Which biaxial strain in the (0001) plane gives TaSe2 (CdI2 type) a mean nearest-neighbour distance of 2.617 Å, within 0.001 Å? Each run is an optB88-vdW calculation in SIESTA 5.4.2. Runs are limited to -2, -1, 0, +1 and +2 %.

Initial setting 0 % gives 2.628 Å. Current value: too high. It is known that stretching a crystal usually moves its atoms apart. This points to -1 % as the next setting, and it gives 2.623 Å. The last two points put the target near -2.2 % on a straight line. Run at -2 %, the nearest available, gives 2.617 Å. This meets the target within the tolerance, and no further runs are needed.